Target for TiAl3 (I4/mmm): a density of 3.61 g/cm³, within 0.02 g/cm³. I change the pressure and calculate each setting with r2SCAN in the unnamed code. My runs have to be done at one of 0, 3, 6 and 9 GPa.

I started at 0 GPa and got 3.42 g/cm³. The current value is too low, and pressure raises the density. That points me to 6 GPa, which came out at 3.58 g/cm³.

The last step went the right way but not far enough, so I went further, to 9 GPa. It gives 3.66 g/cm³. I found no setting that works. Between the adjacent settings 6 GPa and 9 GPa the result passes through 3.61 g/cm³, but neither run is within tolerance. The nearer one is 6 GPa at 3.58 g/cm³. Drawing a straight line between the two results, I would expect the target at roughly 7.1 GPa.